## Solution: the biaxial strain in the (0001) plane needed for a given in-plane stress of Cr2SbTe (P-6m2)

We look for the biaxial strain in the (0001) plane that brings the in-plane stress of Cr2SbTe (P-6m2) to −0.687 GPa, allowing a deviation of 0.200 GPa. Each run uses SevenNet-0 in SevenNet. We are restricted to runs at -2.4, -1.2, +1.2 and +2.4 %.

A first run is made at +2.4 %, and it gives 1.754 GPa. It is known that more stretching needs more tensile stress. Since the value so far is too high, this points the search toward +1.2 %, and that setting gives 0.849 GPa. The linear estimate from the last two runs is about −0.8 %. The closest setting we can use is −1.2 %, and there the result is −0.783 GPa. This is within the tolerance of the target, so the search ends here.